The minimum direct gap of PbTe (rock salt) should come to 0.975 eV (tolerance 0.006 eV). The strain along [110] under uniaxial stress is varied, and each setting is calculated with r2SCAN in the unnamed code. Calculations are limited to 0, +1.5, +3 and +4.5 %.

Run 1, at 0 %, yields 1.089 eV. With the first run at the end of the range and the result too high, the search can only go one way. +1.5 % comes next and gives 1.074 eV. The last step went the right way but not far enough. Further on, at +3 %, the value is 1.033 eV. Straight-line estimate: +5.1 %. The run at +4.5 %, nearest to it, yields 0.973 eV. With 0.973 eV at +4.5 %, the search ends.